The question is which of 14 films with (100) faces reaches a work function of 4.61 eV within 0.09 eV. Calculations with PBE in Quantum ESPRESSO address one candidate at a time. The table below lists the mean nearest-neighbour distance of every candidate, taken from earlier calculations.

```
candidate         crystal structure                     film  mean nearest-neighbour distance (Å)
TiTa2Mo3(100)                     –  10 Å, Ti at the surface                                2.694
Al2CuAg(100)                   Imm2                    7.3 Å                                2.589
TiVO4(100)                     Cmmm                    9.8 Å                                1.868
WO2(100)                     rutile                    7.5 Å                                1.954
NiPd(100)                      Pmmn                    9.4 Å                                2.498
HfSi(100)                 NiAs type                    9.4 Å                                2.656
YNi2Ge2(100)                 I4/mmm                    8.1 Å                                2.457
V2CoRuSi2(100)               Pmn2_1                    7.4 Å                                2.307
Ga3In2As3N2(100)               Imm2                    3.9 Å                                2.230
Mg6SiGe2(100)                  Immm                    6.8 Å                                2.734
TaVN2(100)                     Imm2                    4.3 Å                                2.027
Rh3Ge2Sb(100)                     –   9 Å, Sb at the surface                                2.519
TaCrO4(100)                    Cmmm                    9.8 Å                                1.924
HfTiN(100)                   Pmn2_1                    4.7 Å                                2.026
```

Guide for the choice: in earlier results on films with (100) faces, those with a larger mean nearest-neighbour distance mostly had a smaller work function.

Starting with TiVO4(100), the calculation gives 5.96 eV. Above target. YNi2Ge2(100), whose mean nearest-neighbour distance is larger at 2.457 Å, gives 4.22 eV. From a straight line through the last two points, the target corresponds to a mean nearest-neighbour distance of about 2.325 Å. V2CoRuSi2(100), at 2.307 Å, comes nearest among those left and yields 4.67 eV. V2CoRuSi2(100) meets the target of 4.61 eV with 4.67 eV, after three runs.